### Picking out one of the crystals that contain scandium by its density

Our goal is a density of 9.6 g/cm³, within 0.1 g/cm³, among 11 crystals that contain scandium. We compute the density of one candidate after another with AM05 in VASP 6.6.1.

We already know the mean atomic mass of every candidate, as the table shows.

```
candidate           mean atomic mass (u)
ScAl2GaN4 (P4/mmm)                    28
Sc3Al2N5 (R-3m)                       26
ScAlN2 (P-4m2)                        25
Sc2Se3 (Pnma)                         65
ScAs (rock salt)                      60
ScAl3N4 (P-43m)                       23
ScTaGe2O6 (Fm-3m)                     47
ScN (rock salt)                       29
ScPS4 (I-4)                           34
K2NaScF6 (P4/mmm)                     26
ScTa (P4/mmm)                        113
```

The choice follows a trend seen in earlier results for crystals that contain scandium. Those with a higher mean atomic mass mostly have a higher density.

The first candidate is ScAlN2. It gives 3.4 g/cm³.

The result falls short, so we pick ScTa, whose mean atomic mass is higher at 113 u. We obtain 9.6 g/cm³.

With this crystal the search is complete after two runs, since it is the one we are looking for.